Target: a volume per atom of 19.10 Å³ for ScNb3 (P2/m), with a tolerance of 0.01 Å³. We vary the strain along [100] under uniaxial stress and calculate each case with PET-OMat-S in UPET 0.3.1. Only -3, -2, -1 and 0 % are possible settings for a run here.

We start at 0 % and get 19.24 Å³.
We are too high at the moment. We know that stretching a crystal usually gives it more volume. That points to -1 %, which gives 19.19 Å³.
The linear estimate from the last two runs is about -2.8 %. The nearest setting we can use is -3 %: 19.06 Å³.
A linear estimate through the last two runs points to about -2.4 %. We run the nearest setting, -2 %, and obtain 19.13 Å³.
The target 19.10 Å³ falls between the results for -3 % and -2 %, which sit next to each other in the list of settings. Both miss the tolerance. The best we can do is -2 %, with 19.13 Å³. Interpolating linearly, the target would be hit at about -2.4 %.